Search over strain along [1-100] under uniaxial stress for the target mean nearest-neighbour distance of Si3Ge3N8 (P-6)

At which strain along [1-100] under uniaxial stress does the mean nearest-neighbour distance of Si3Ge3N8 (P-6) reach 1.7778 Å, within 0.0005 Å? We answer this with PBEsol calculations in GPAW 26.7.0. Only the settings -1.5, 0, +1.5 and +3 % are available for runs.

The first run, at −1.5 %, gives 1.7683 Å. The current result is too low, and stretching a crystal usually moves its atoms apart. The next run therefore uses +1.5 % and yields 1.7749 Å.

A straight line through the last two runs reaches the target at about +2.8 %. The nearest available setting is +3 %, which gives 1.7781 Å. This lies within the tolerance of the target, so the search ends here.